**MoTeSe (single layer): matching a target band gap by adjusting the biaxial strain in its plane**

This search asks which biaxial strain in its plane gives MoTeSe (single layer) a band gap of 1.37 eV, within 0.02 eV. The calculations are done with r2SCAN in GPAW 26.7.0. The geometries used here come from an earlier relaxation with PBEsol. Runs can be done at 0, +1, +2 and +3 %, but not at any setting in between or beyond.

At 0 %, the first result is 1.48 eV. The first run used the setting at one end of the range, and its value came out too high. That leaves only settings on one side, so the next run uses +2 %. It gives 1.28 eV.

A linear estimate from the last two runs points to about +1.1 %. We use +1 %, the nearest setting we can run, and obtain 1.38 eV. That meets the target of 1.37 eV. The search is complete after three runs.